The question here is which of 12 crystals that contain lutetium has a mean nearest-neighbour distance of 2.39 Å, within 0.04 Å. The mean nearest-neighbour distance was calculated with PBE in SIESTA, for one candidate at a time.

Before the search, the mean atomic mass of each candidate was already available. It is listed below.

| candidate | structure | mean atomic mass (u) |
|---|---|---|
| LuAuSn | half-Heusler | 163.5 |
| LuMg | CsCl type | 99.6 |
| Lu2AlGaO6 | R3 | 54.3 |
| Lu3ScS4 | Pm-3m | 87.3 |
| LuGaAsP | Pmm2 | 87.6 |
| LuGaO3 | P6_3/mmc | 58.5 |
| LuScO3 | I4/mcm | 53.6 |
| LuIr3B2 | P6/mmm | 128.9 |
| LuN | rock salt | 94.5 |
| LuYSc2O6 | Pm | 45.0 |
| Lu2Si2O7 | C2/m | 47.1 |
| CaLuAl4Ge4 | P2/m | 61.3 |

Earlier results for crystals that contain lutetium show that those with a higher mean atomic mass mostly have a larger mean nearest-neighbour distance. We use this to guide the choice of candidates.

The search begins with LuAuSn. Its mean nearest-neighbour distance is 2.89 Å.

This is above the target, so we turned to LuIr3B2, whose mean atomic mass of 128.9 u is lower. Its result is 2.37 Å.

This crystal is the one we were looking for, and the search ends here.